## Searching crystals of space group P3m1 for a set minimum direct gap

Among 12 crystals of space group P3m1, the aim was a minimum direct gap of 1.498 eV to within 0.040 eV. Each candidate was calculated in turn with PBE+D3 in ABINIT 10.8.3. Before these calculations, the crystal structures were relaxed with PBE. Below is the mean atomic mass of each candidate, which was known before the search.

```
candidate    mean atomic mass (u)
BeCd3Te2Se2                 94.92
Al2GaN3                     27.62
MgCd3Te2Se2                 96.83
Ga3InP4                     55.99
Zn3Cd3Se2S4                 68.30
Mg3Cd3Se2S4                 58.03
ZnSiN2                      30.37
Ga2CS                       45.88
Ga3InN4                     47.50
MgSiN2                      20.10
ZnCdTe2                    108.25
Be3Cd3Se2S4                 54.20
```

The choice was guided by earlier results for crystals of space group P3m1: a higher mean atomic mass mostly went with a smaller minimum direct gap. The first candidate was MgCd3Te2Se2, with a minimum direct gap of 0.461 eV. This was too low, so the next candidate had a lower mean atomic mass: Be3Cd3Se2S4, at 54.20 u. It gave 0.948 eV. Too low: the next choice was ZnSiN2, whose mean atomic mass was lower at 30.37 u. The result was 0.645 eV. Against the rule, the result for ZnSiN2 was further from the target. Factors other than the mean atomic mass played a part, and the search went on. Since the result was too low, we chose MgSiN2, with a lower mean atomic mass of 20.10 u. It gave 1.472 eV. It met the target of 1.498 eV, so no further crystals were examined.